### Selecting a crystal from niobium-doped crystals that contain silicon by its substitution energy

The task is to find, among 11 niobium-doped crystals that contain silicon, a crystal with a substitution energy of 0.53 eV to within 0.06 eV. Each candidate is calculated in turn with PET-MAD-S 1.6 in UPET 0.3.1.

Values of the distance to the site's neighbours from earlier calculations are available for all candidates and appear in the table that follows.

| candidate | crystal structure | defect | mean distance to neighbours (Å) |
|---|---|---|---|
| ZrCuSiAs | P4/nmm | Nb-doped, cell of 32 atoms | 2.736 |
| HfTiSi2 | R-3m | Nb-doped, cell of 32 atoms | 2.557 |
| Si4SnC5 | P3m1 | Nb-doped, cell of 40 atoms | 2.032 |
| W2Si3Ge | Cmmm | Nb-doped, cell of 24 atoms | 2.628 |
| HfTiSi4 | F222 | Nb-doped, cell of 36 atoms | 2.758 |
| MoSiGe | I4mm | Nb-doped, cell of 27 atoms | 2.679 |
| MoSi2 | P6_222 | Nb-doped, cell of 27 atoms | 2.632 |
| WSi2 | I4/mmm | Nb-doped, cell of 27 atoms | 2.625 |
| WSiGe | I4mm | Nb-doped, cell of 27 atoms | 2.680 |
| TiSi | Cmmm | Nb-doped, cell of 32 atoms | 2.785 |
| WSi4C5 | R3m | Nb-doped, cell of 40 atoms | 2.115 |

Since earlier results for niobium-doped crystals that contain silicon show a larger distance to the site's neighbours mostly accompanying a higher substitution energy, the search among them relied on this tendency. Starting with Nb-doped MoSiGe, the calculated substitution energy is -0.08 eV. The result is below the target, so Nb-doped TiSi, with a larger distance to the site's neighbours of 2.785 Å, is calculated next and gives 0.51 eV. This is the crystal that was sought, and the search ends here.